**Searching crystals that contain lanthanum for a crystal with a chosen band gap**

Which of 17 crystals that contain lanthanum has a band gap of 4.8 eV, within 0.2 eV? To find out, the band gap is calculated with SCAN in GPAW 26.7.0, one candidate at a time. These calculations started from structures already relaxed with PBE. What is known beforehand is the mean atomic mass of each crystal, listed in the table below.

| candidate | mean atomic mass (u) |
|---|---|
| La2Be3As2P2 (Amm2) | 57.4 |
| BaLiLaHf3O9 (P3m1) | 64.2 |
| Ba2LaTaO6 (Fm-3m) | 69.1 |
| La2Be3As4 (P-6m2) | 67.2 |
| LiLaHf3PbO9 (P3m1) | 68.8 |
| LaTaO4 (P-4m2) | 64.0 |
| LaY3B4O12 (R32) | 32.0 |
| LaGaO3 (cubic perovskite) | 51.3 |
| LaTaO4 (Cmmm) | 64.0 |
| LaYAl2O6 (I-42m) | 37.8 |
| La2Be3P4 (P-6m2) | 47.6 |
| Li6LaYBi4 (P2/m) | 92.1 |
| La3AlB (Pm-3m) | 90.9 |
| LaHg (CsCl type) | 169.8 |
| LaGa3B4O12 (R32) | 29.2 |
| Li6LaYSb4 (P2/m) | 63.0 |
| LaYAl2O6 (P4/mmm) | 37.8 |

The choice is guided by a trend seen in earlier results for crystals that contain lanthanum: those with a higher mean atomic mass mostly have a smaller band gap.

The search starts with Li6LaYSb4, which gives 0.2 eV.

Being too low, the result points towards a lower mean atomic mass, so LaGa3B4O12 is tried next. Its mean atomic mass is 29.2 u, and it yields 4.8 eV.

This is within the tolerance of the target value, so this crystal is the answer.